For LaTaN2O (Fmmm), the question is which strain along [010] under uniaxial stress yields a uniaxial stress of 5.9 GPa, within 0.6 GPa. The answer is sought through PBEsol calculations performed with VASP. Only the settings -2, -1, +1 and +2 % are accessible to the calculations.

Starting at −1 %, the value obtained is −3.3 GPa. At this stage the result is too low. It is known that more stretching needs more tensile stress. The search therefore moves to +1 %, where the value is 3.1 GPa.

A linear estimate from the last two results places the target near +1.9 %. At +2 %, the closest setting available, the value is 6.0 GPa. The target is thereby reached within the tolerance, which ends the search after a total of three runs.

For reference, every run from the preceding account is given below in the sequence in which it was made.

| strain (%) | uniaxial stress (GPa) |
|---|---|
| −1 | −3.3 |
| 1 | 3.1 |
| 2 | 6.0 |